**Selecting among crystals that contain selenium by minimum direct gap**

This section identifies which of 11 crystals that contain selenium reaches a minimum direct gap of 0.654 eV to within 0.040 eV. Each candidate is calculated in turn with PBEsol+D3(BJ) in GPAW 26.7.0. The following table lists the mean nearest-neighbour distance of the candidates, taken from earlier calculations.

| candidate | mean nearest-neighbour distance (Å) |
|---|---|
| ZnCdSe2 (P3m1) | 2.4648 |
| GaSe (P-6m2) | 2.4385 |
| AlCdAsSe (R3m) | 2.4580 |
| MgZnSe2 (R3m) | 2.4475 |
| In2CdSe4 (I-42m) | 2.5918 |
| Zn2SeS (R3m) | 2.3256 |
| Zn3SeS2 (P6_3mc) | 2.3171 |
| Zn3HgSe4 (P3m1) | 2.4386 |
| BeCdSeS (P3m1) | 2.2606 |
| CaZn2SeS2 (P3m1) | 2.3679 |
| BSe (P-3m1) | 1.8742 |

For crystals that contain selenium, earlier results indicate that the minimum direct gap is mostly smaller where the mean nearest-neighbour distance is larger. This trend guides the search.

For Zn2SeS, the first candidate, the minimum direct gap comes out as 1.540 eV. Since the result exceeds the target, the next candidate has a larger mean nearest-neighbour distance. This is In2CdSe4 (2.5918 Å), which gives 0.658 eV. This crystal is therefore the one sought, found after two runs.